### Strain along [1-100] under uniaxial stress required for a given volume per atom of CuRhO2 (R-3m)

At which strain along [1-100] under uniaxial stress does CuRhO2 (R-3m) attain a volume per atom of 11.560 Å³, within 0.008 Å³? The question was addressed by a series of PBEsol calculations in SIESTA. Only the settings -1.6, -0.8, 0, +0.8 and +1.6 % can be used for the runs.

The first setting tested was 0 %, giving 11.576 Å³. It is known that stretching a crystal usually gives it more volume. Because the current value is too high, -1.6 % was chosen next, and it yielded 11.498 Å³.

As the results at -1.6 % and 0 % fall on either side of the target, -0.8 % was calculated next and gave 11.537 Å³. Neither -0.8 % nor 0 % gives a result within the tolerance of the target, although 11.560 Å³ lies between the two. No further settings are available between them. The best result is 11.576 Å³, obtained with 0 %, and the target corresponds to about -0.33 % on a straight line between the two results.